Search over biaxial strain in its plane for a set band gap of MoO3 (single layer)

Goal for MoO3 (single layer): find the biaxial strain in its plane that gives a band gap of 1.721 eV, to within 0.020 eV. Runs are done in SIESTA 5.4.2 at the PBE level. The available settings are 0, +0.75, +1.5 and +2.25 %, and no others can be run.

First run at +2.25 %: 2.050 eV. First run used the outermost setting, and the value was too high. That leaves settings on one side only. Next: +1.5 %, which gives 1.961 eV.

On a linear estimate the target lies at about −0.52 %. The closest setting that can be run is 0 %: 1.728 eV. Target reached, and the search ends after three runs.

The table gives every run from this search, in order of execution.

```json
[
  {"strain (%)": 2.25, "band gap (eV)": 2.050},
  {"strain (%)": 1.5, "band gap (eV)": 1.961},
  {"strain (%)": 0, "band gap (eV)": 1.728}
]
```